The question was which of 12 crystals that contain titanium has a density of states near the Fermi level of 0.670 states/eV per atom, to within 0.020 states/eV per atom. I calculated the density of states near the Fermi level for one candidate at a time with PW91 in SIESTA.

The candidates' mean nearest-neighbour distances, from calculations done earlier, are set out in this table:

| candidate | structure | mean nearest-neighbour distance (Å) |
|---|---|---|
| TiZn3 | Cu3Au type | 2.76 |
| Ti2P4Te | P-6m2 | 2.43 |
| Zr2TiN3 | I4/mmm | 2.20 |
| TiAl | P4/mmm | 2.82 |
| HfTi3Si4 | Pm | 2.52 |
| NaTiO3 | P4mm | 1.98 |
| TiIrO4 | Cmmm | 1.99 |
| Ti3Au | Cu3Au type | 2.88 |
| TiGa | P4/mmm | 2.82 |
| Ti2CN | P4/mmm | 2.15 |
| TiCo2IrSi4 | Pm | 2.42 |
| TiTaN2 | Imm2 | 2.20 |

Past results for crystals that contain titanium show the mean nearest-neighbour distance and density of states near the Fermi level rising together for the most part, with a larger mean nearest-neighbour distance generally meaning a higher density of states near the Fermi level. That shaped the order of the search.

For Ti3Au, the first candidate, the density of states near the Fermi level came out as 1.673 states/eV per atom. Too high, so I moved to a crystal with a smaller mean nearest-neighbour distance, namely TiIrO4 (1.99 Å), which gave 0.382 states/eV per atom. The value falls short, which calls for a larger mean nearest-neighbour distance. TiTaN2, with 2.20 Å, gave 0.681 states/eV per atom. This crystal fits the target, so no further candidates needed checking.